Which shear strain between [001] and [100] gives Ga3InSb4 (Pmm2) a mean nearest-neighbour distance of 2.699 Å, within 0.001 Å? Runs with PBE in VASP 6.6.1 are used to find it. Runs are available only at 0, +1.8, +3.6 and +5.4 %.

The first setting is 0 %. It gives 2.713 Å. The starting setting was the most extreme one available. Its value exceeded the target. Settings on the far side do not exist, so the search moved the other way. With +3.6 %, the value is 2.705 Å.

From a straight line through the last two runs, the target lies at about +6.3 %. At +5.4 %, the nearest setting, the result is 2.699 Å. The target of 2.699 Å is reached within the tolerance. The search ends here after three runs.